## Which of the crystals that contain fluorine has the wanted maximum zone-centre phonon frequency without LO shift

The question is which of 8 crystals that contain fluorine has a maximum zone-centre phonon frequency without LO shift of 241 cm⁻¹, within 10 cm⁻¹. The maximum zone-centre phonon frequency without LO shift is calculated for one candidate at a time with PBE+SOC in SIESTA 5.4.2.

Earlier calculations already give the volume per atom for every candidate. These values are collected in the following table.

<table>
<tr><th>candidate</th><th>volume per atom (Å³)</th></tr>
<tr><td>NaF (rock salt)</td><td>13.1</td></tr>
<tr><td>KF (rock salt)</td><td>19.8</td></tr>
<tr><td>CsF (rock salt)</td><td>27.8</td></tr>
<tr><td>Ag2F (CdI2 type)</td><td>15.4</td></tr>
<tr><td>RbF (rock salt)</td><td>23.4</td></tr>
<tr><td>Na2F (CdI2 type)</td><td>20.0</td></tr>
<tr><td>Li2F (CdI2 type)</td><td>12.2</td></tr>
<tr><td>NaBrF2 (R-3m)</td><td>19.5</td></tr>
</table>

Among crystals that contain fluorine, the volume per atom and the maximum zone-centre phonon frequency without LO shift have mostly moved in opposite directions in earlier results: where the volume per atom is larger, the maximum zone-centre phonon frequency without LO shift is usually lower. The search uses this as a guide.

Starting with RbF, the maximum zone-centre phonon frequency without LO shift is 142 cm⁻¹. Below target. The next choice is Na2F, with a smaller volume per atom of 20.0 Å³, giving 235 cm⁻¹. That matches the target of 241 cm⁻¹, and the search stops after two runs.